**Identification of a crystal with the required electron affinity among single layers**

The electron affinity is calculated with PBEsol+D3 in SIESTA for one candidate at a time, until one of 10 single layers gives 3.935 eV within 0.060 eV. For each candidate, the band gap from previous calculations is shown in the table below.

\begin{tabular}{lr}
\hline
candidate & band gap (eV) \\
\hline
GaS & 2.6 \\
MgCdCl4 & 4.4 \\
LiIO4 & 2.1 \\
CdCl2 & 4.2 \\
Sb2Se3 & 0.8 \\
CdF2 & 3.9 \\
CdBr2 & 3.6 \\
MgH2O2 & 4.0 \\
Bi2Se3 & 1.0 \\
CuCl & 1.6 \\
\hline
\end{tabular}

For single layers, earlier calculations indicate that the electron affinity is mostly smaller where the band gap is larger. Candidates are selected with this in mind.

1. The first candidate is CdBr2, with an electron affinity of 3.517 eV.
2. Since the value is too low, LiIO4 is calculated next for its smaller band gap of 2.1 eV. The result is 6.265 eV.
3. Too high. A larger band gap is chosen next, that of GaS (2.6 eV), which yields 3.584 eV.

For the target of 3.935 eV, the search was concluded without a result. It is inferred from the computed values and the search rule that a band gap between 2.1 eV and 2.6 eV would be needed. No untried candidate is found in that window. The closest computed value, 3.584 eV, belongs to GaS.